# Target effective hole mass: a search over crystals that contain tin

The aim is to find, among 16 crystals that contain tin, one with an effective hole mass of 0.628 mₑ ± 0.070 mₑ. Candidates are calculated one by one with PBE in the unnamed plane-wave code. Earlier calculations give the minimum direct gap for each candidate. These values are listed below.

```
candidate	minimum direct gap (eV)
GeSnTeSe (R3m)	0.4
Si3SnO8 (Pmm2)	3.1
CdSnPb4Te6 (P-3m1)	0.7
K2SnPbI6 (P4/mmm)	0.8
ZrGe3Sn2O9 (P-3m1)	2.3
SrTi2SnO6 (R32)	1.4
Sr2HfSnO6 (Fm-3m)	3.8
ZrHf2SnSe8 (I-42m)	0.7
ZrSnPb2O6 (I4mm)	2.7
TiSi2SnO8 (Cmmm)	1.8
Hf2Sn3O10 (Cmmm)	2.2
Si4GeSnN8 (Pm)	2.7
Si14GeSn (P-4m2)	0.3
Si6SnC7 (R3m)	2.4
RbKSn2O3 (R-3m)	1.3
Si7SnC8 (Pm)	1.6
```

Among crystals that contain tin, earlier results link a larger minimum direct gap to a larger effective hole mass in most cases. We use this to choose. We start with Si3SnO8, which gives 1.391 mₑ. To bring the value down, a crystal with a smaller minimum direct gap is chosen. This is Si7SnC8 (1.6 eV), which gives 0.671 mₑ. This crystal matches the target. No further candidates are needed.